For Ta2Mo2O11 (R-3m), the pressure is varied until the band gap equals 2.698 eV within 0.007 eV. Each run uses PBE+D3(BJ) in VASP 6.6.1. The available settings are restricted to 0, 2, 4 and 8 GPa.

Starting point: 0 GPa, with a result of 2.619 eV.

Because the starting setting lies at the edge of the range and its result is too low, the remaining settings all lie on one side. Of these, 4 GPa is run next and yields 2.694 eV.

This is within the tolerance of the target, and the search stops after two runs.